Finding which of the 11 crystals of three elements has an effective hole mass of 0.334 mₑ, within 0.050 mₑ, meant calculating the candidates one after the other, which I did with PBE in PySCF. I should add that the structures used here had already been relaxed with r2SCAN. The table below lists the band gap of each candidate, taken from earlier calculations.

```
candidate         structure  band gap (eV)
CsLi3S2               P-3m1          2.671
AlGa2P3                P3m1          1.533
Pb3SeS2              I4/mmm          0.385
CsSnBr3    cubic perovskite          0.597
AlGa2As3               P3m1          0.779
AlGa2Sb3               P3m1          0.306
HfSi7C8                  Pm          1.600
Al3As2P                P3m1          1.495
CsCaBr3    cubic perovskite          4.498
ZrSiC2                 P3m1          0.886
CsGeBr3    cubic perovskite          0.654
```

Among crystals of three elements, a larger band gap has mostly gone with a larger effective hole mass in earlier results, which helped decide which candidate to try. For CsLi3S2, the first one I calculated, the result was 2.540 mₑ. This was too high, which called for a smaller band gap. I chose AlGa2Sb3 at 0.306 eV, and the result was 0.058 mₑ. A linear estimate from the last two results gives a band gap of roughly 0.569 eV, so I took CsSnBr3, the nearest of those left at 0.597 eV, and got 0.062 mₑ. To bring the value up, the next candidate needed a larger band gap, so I took ZrSiC2 (0.886 eV), which gave 0.352 mₑ. That matches 0.334 mₑ, so this crystal is the one the search was after.